The question addressed here is which of 10 crystals that contain lead reaches an effective electron mass of 0.729 mₑ, allowing a deviation of 0.020 mₑ. Candidates were calculated singly with r2SCAN in VASP. The following table lists the band gap of each candidate, taken from earlier calculations.

| candidate | structure | band gap (eV) |
|---|---|---|
| LaPb2BiO6 | R-3 | 2.05 |
| Na2PbO2 | C2/c | 2.24 |
| TaPb2BiO6 | C2/m | 2.04 |
| RbPbBr3 | Pnma | 3.22 |
| Cs2GePbO4 | C2 | 2.84 |
| NbRhPb | half-Heusler | 1.01 |
| Sr3HfPb2O9 | Cmmm | 1.10 |
| Ga2PbTe4 | Cccm | 0.99 |
| SrHf2PbO6 | P-6m2 | 3.08 |
| Al2SnPbO6 | R3 | 1.74 |

For crystals that contain lead, earlier results indicate that the effective electron mass is mostly larger where the band gap is larger. The choice of candidates follows this tendency.

For Al2SnPbO6, the first candidate, the calculated effective electron mass is 0.578 mₑ.

The next candidate is Na2PbO2, selected for its larger band gap of 2.24 eV, since the previous value was too low. Its result is 0.703 mₑ.

As the result falls short of the target, the search moves to a larger band gap. The next candidate, Cs2GePbO4 (2.84 eV), yields 1.212 mₑ.

The search ends here without a match. Going by the results so far and the rule that guided the search, the wanted crystal should have a band gap between 2.24 eV and 2.84 eV, but none of the untried candidates falls in that range. The closest result was that of Na2PbO2, at 0.703 mₑ.